The question is which of 12 crystals that contain zinc has a band gap of 2.77 eV, within 0.07 eV. We calculate the band gap one candidate at a time, with vdW-DF3-opt2 in Quantum ESPRESSO. From earlier calculations we already know the formation energy of every candidate. They are collected here.

| candidate | formation energy (eV/atom) |
|---|---|
| ZnSiBiSb (I2_12_12_1) | 0.1504 |
| ZnSiSbAs (I2_12_12_1) | -0.0256 |
| Zn2AlAgSe4 (I-42m) | -0.6653 |
| Zn2GaAgS4 (I-42m) | -0.7339 |
| Zn2CdS3 (Imm2) | -0.8425 |
| Zn2BeS3 (Imm2) | -1.0090 |
| Zn4SeS3 (P-43m) | -0.8343 |
| Zn2AlCu5 (I4/mmm) | -0.1356 |
| ZnSiSbP (I2_12_12_1) | -0.0602 |
| MgZnGaAgS4 (I-4) | -0.9075 |
| Zn2HgS3 (Imm2) | -0.6746 |
| Zn4Se3S (P-43m) | -0.7196 |

We are guided by earlier results for crystals that contain zinc, in which those with a higher formation energy mostly show a smaller band gap.

1. First we calculate Zn2AlCu5 and obtain 0.00 eV.
2. Since the value is too low, we pick a candidate with a lower formation energy. That is Zn2BeS3, at -1.0090 eV/atom, which yields 2.79 eV.

This is the crystal we were looking for, and the search ends here.